The aim here is to find the pressure at which Cs2InAuCl6 (Pmn2_1) has a band gap of 1.130 eV, to within 0.040 eV, using PBE in VASP. We can run calculations at 0, 2, 4 and 8 GPa, and at no other settings.

The search begins at 0 GPa, with a result of 0.935 eV.

Next came 2 GPa, which gave 0.979 eV. It was chosen because the first run, made at the outermost setting, had produced a value that was too low, leaving only the settings on one side.

A linear estimate from the last two results puts the target near 8.9 GPa. We therefore run at 8 GPa, the closest available setting, and obtain 1.250 eV.

A linear estimate through the two most recent results points to about 5.3 GPa. At 4 GPa, the nearest setting available, we get 1.058 eV.

Settings 4 GPa and 8 GPa are neighbours, and the target of 1.130 eV lies between their results. Both are outside the tolerance, so the search ends here without success. Of the two, 4 GPa is closer, at 1.058 eV. Joining the two results with a straight line suggests the target would be reached at about 5.5 GPa.

Here are all of the runs from this part, in the order in which they were made.

```
pressure (GPa)  band gap (eV)
0                       0.935
2                       0.979
8                       1.250
4                       1.058
```